This section searches 11 crystals of three elements for a band gap of 1.89 eV, with a tolerance of 0.08 eV. The band gap is calculated for each candidate in turn, with PBEsol+SOC in GPAW 26.7.0. The geometries come from an earlier relaxation with LDA.

The table below gives the mean atomic mass of every candidate, which is known in advance.

| candidate | structure | mean atomic mass (u) |
|---|---|---|
| GaIn2N3 | P-3m1 | 57 |
| ZnPtSn2 | P-3m1 | 124 |
| BaCu3O4 | Cmmm | 49 |
| Al2CuRu | P4/mmm | 55 |
| SrTiO3 | cubic perovskite | 37 |
| ZnPtSb2 | P-3m1 | 126 |
| ScAlN2 | P-6m2 | 25 |
| ZnPtSi2 | P-3m1 | 79 |
| GaAlN2 | P-6m2 | 31 |
| AlInP2 | Pmc2_1 | 51 |
| GaAlP2 | Pmc2_1 | 40 |

In earlier results for crystals of three elements, mean atomic mass and band gap have mostly moved in opposite directions, a higher mean atomic mass going with a smaller band gap. This helps decide which candidate to try. For the first candidate, GaIn2N3, the result is 0.57 eV. That is too low, so a crystal with a lower mean atomic mass comes next: GaAlN2, whose mean atomic mass is 31 u. It gives 2.12 eV. A linear estimate places the target at a mean atomic mass of about 35 u. The nearest candidate still available is SrTiO3, with 37 u, and its result is 1.89 eV. The search ends with SrTiO3, whose value of 1.89 eV is close enough to 1.89 eV, after three runs.